Here we have 11 crystals of two elements, and we want the one whose linear thermal expansion coefficient at 300 K is 2.33 ×10⁻⁶/K, give or take 0.40 ×10⁻⁶/K. The linear thermal expansion coefficient at 300 K of each candidate gets calculated with PET-OMAD-S in UPET, one after the other. So we start from what earlier calculations give for the Debye temperature of each candidate:

| candidate | elastic Debye temperature (K) |
|---|---|
| ScOs2 (P6_3/mmc) | 284.4 |
| TaW (CsCl type) | 236.9 |
| Si5Ge (P3m1) | 497.0 |
| AlCu3 (Cu3Au type) | 380.4 |
| NbAs2 (C2/m) | 396.9 |
| MgO (zinc blende) | 613.8 |
| Ga2S3 (R-3c) | 329.0 |
| Au3Rh (Cu3Au type) | 174.9 |
| Ni4W (I4/m) | 419.7 |
| Si7Sn (P-43m) | 439.6 |
| Pd3Ru (Cu3Au type) | 390.6 |

Because earlier results for crystals of two elements show a higher Debye temperature mostly paired with a smaller linear thermal expansion coefficient at 300 K, the Debye temperature guides which candidate to try. Our first calculation is for Ga2S3, which comes to 11.19 ×10⁻⁶/K. That is too high, so a crystal with a higher Debye temperature comes next: Si7Sn, with a Debye temperature of 439.6 K. It gives 2.46 ×10⁻⁶/K. So the search ends at Si7Sn, with 2.46 ×10⁻⁶/K, after two runs.